Calculations with PBEsol in Quantum ESPRESSO are used to find the share of S replaced by Se at which YS (rock salt) has a heat capacity at 300 K of 23.9 J/(K·mol of atoms). A deviation of up to 0.1 J/(K·mol of atoms) is accepted. A run can be set up at 0, 25, 50, 75 and 100 %, but not at any other setting.

A first run at 75 % gives 24.5 J/(K·mol of atoms).
The result is too high, but a single run does not show the direction. The next run, at 50 %, gives 24.2 J/(K·mol of atoms).
Drawing a straight line through the last two results puts the target near 25 %. The next run is at 25 %, the nearest setting available, and gives 23.9 J/(K·mol of atoms).
This is within the tolerance. The search is complete.